## Memo: pressure needed to reach a target minimum direct gap for ZnGa4CdO8 (F-43m)

To find the pressure that brings the minimum direct gap of ZnGa4CdO8 (F-43m) to 3.93 eV (within 0.03 eV), a series of HSE06@PBE calculations was run in GPAW. All geometries come from an earlier relaxation with PBEsol. Only the following settings can be checked: 0, 5, 10 and 20 GPa.

A first calculation at 20 GPa returns 4.22 eV. Run one was made at the end of the range and returned too high a value. That leaves settings on one side only. 5 GPa comes next and gives 3.78 eV. The next setting comes from a straight line through the last two runs, which hits the target at roughly 10.1 GPa. Nearest available is 10 GPa, with 3.94 eV. The result meets the target (3.93 eV) within tolerance. Search complete.